The aim is to find the biaxial strain in the (001) plane at which the minimum direct gap of NbVO5 (Cm) reaches 1.765 eV, within 0.010 eV. This is determined from PBEsol calculations in SIESTA. Results can be obtained for -1.6, -0.8, 0, +0.8 and +1.6 %, and for no setting in between or beyond.

At 0 %, the first calculation gives 1.887 eV. The value is too high. A single run gives no direction, so a second run follows at −0.8 %, giving 1.948 eV. A linear estimate based on the last two runs gives roughly +1.60 %. The next run uses +1.6 %, nearest to that, and yields 1.724 eV. The linear estimate from the last two runs is about +1.16 %. The closest setting that can be run is +0.8 %, and it gives 1.798 eV. The results for +0.8 % and +1.6 % enclose 1.765 eV, yet both fall outside the tolerance, and these two settings are neighbours. The best available result is therefore 1.798 eV, from +0.8 %. On a straight line between the two, the target is reached at about +1.16 %.